Which of 12 crystals with the Heusler structure has a lattice parameter a of 6.1113 Å, within 0.0500 Å? To answer this, we calculate the lattice parameter a of one candidate after another with PET-OMat-S in UPET 0.3.1. For all candidates, the mean atomic mass is known in advance. The values are as follows.

```
candidate,mean atomic mass (u)
VCo2Si,49
ZrHfRu2,118
Ni2CuMo,69
LuInAg2,126
Eu2InHg,155
ZnCo2Ge,64
VCo2Ge,60
Mn2ReSn,104
InNi2Ge,76
VCo2Sn,72
ScPt2Sn,138
FeNi2Sb,74
```

Among crystals with the Heusler structure, a higher mean atomic mass has mostly gone together with a larger lattice parameter a in earlier results. We use this tendency to choose among the candidates. The first candidate is LuInAg2. Its lattice parameter a comes out as 6.9057 Å. The value lies above the target, which points to a crystal with a lower mean atomic mass. For InNi2Ge, with 76 u, the result is 6.1254 Å. The result matches the target of 6.1113 Å within the tolerance, so this is the crystal we were looking for.